The Fermi velocity of Cd (hcp) was to be brought to 14.7 ×10⁵ m/s, within 0.1 ×10⁵ m/s, by choice of the pressure. The runs used WC in SIESTA. These calculations used structures relaxed previously with PBEsol. Runs were possible only at the following settings: 0, 2, 4 and 8 GPa.

The search began at 0 GPa, which gave 14.0 ×10⁵ m/s. After the first run at an extreme setting gave a value that was too low, the search was limited to settings on one side. The result for 4 GPa was 14.7 ×10⁵ m/s. The value lay within the tolerance, which ended the search.